The share of Se replaced by S at which the volume per atom of ZnSe (zinc blende) reaches 20.800 Å³, within 0.200 Å³, was determined from PBEsol calculations performed with VASP 6.6.1. The search is limited to the values 0, 25, 50, 75 and 100 %, at which calculations can be performed.

A first run at 0 % gave 22.402 Å³.

The first run sat at the edge of the available settings and exceeded the target. The search therefore moved inward to 50 %, where the result was 20.781 Å³.

The condition is fulfilled at 50 %, where 20.781 Å³ was found. In total, two runs were required.

Interpolation between the runs places a value of exactly 20.800 Å³ at about 49.4 %.